Which of 11 crystals of two elements has a maximum zone-centre phonon frequency without LO shift of 369 cm⁻¹, within 20 cm⁻¹? The maximum zone-centre phonon frequency without LO shift is calculated with PBEsol+D3(BJ) in GPAW 26.7.0, one candidate at a time. The mean atomic mass of each candidate is already known and is listed in the table below.

```
candidate     structure  mean atomic mass (u)
LiCd              Fd-3m                 59.67
CdSe           wurtzite                 95.69
Al2Cu      antifluorite                 39.17
GaSb           wurtzite                 95.74
Cu2O              Pn-3m                 47.70
LiGa              Fd-3m                 38.33
LiAl3        Cu3Au type                 21.97
BN             wurtzite                 12.41
LiGa3        Cu3Au type                 54.03
GaP         zinc blende                 50.35
SrGa2            P6/mmm                 75.69
```

Earlier data on crystals of two elements show a tendency that helps here. Those with a higher mean atomic mass mostly have a lower maximum zone-centre phonon frequency without LO shift, and the next candidate is chosen accordingly.

First calculated is GaSb, and the result is 234 cm⁻¹.

That is too low, so the next candidate has a lower mean atomic mass: CdSe, with 95.69 u. It gives 196 cm⁻¹.

The rule of thumb fails for CdSe, whose result lies further from the target. Something besides the mean atomic mass plays a part, and the search continues. Since the result lies below the target, we turn to a crystal with a lower mean atomic mass. This is SrGa2, at 75.69 u, and it gives 238 cm⁻¹.

A linear estimate through the last two results gives a mean atomic mass of about 13.31 u. Next is BN, with 12.41 u, the closest among the remaining candidates. The result is 1125 cm⁻¹.

A straight line through the last two results puts the target at a mean atomic mass of about 66.34 u. Of the candidates left, LiCd comes nearest (59.67 u), and it gives 367 cm⁻¹.

This crystal is the one that was looked for, so the search ends here.